### The biaxial strain in the (110) plane required for a given in-plane stress of PtRh (P4/mmm)

This entry determines the biaxial strain in the (110) plane at which PtRh (P4/mmm) attains an in-plane stress of -6.65 GPa, within a tolerance of 0.60 GPa. The calculations use PBEsol and were run in GPAW 26.7.0. Calculations can be performed only at the following settings: -1.6, -0.8, +0.8 and +1.6 %.

The initial run is made at +0.8 %. It gives 2.87 GPa. At this stage the result is too high. It is known that more stretching needs more tensile stress, and the search therefore moves to -1.6 %, where the value is -6.78 GPa. This result agrees with the target of -6.65 GPa within the tolerance, and the search ends after two runs.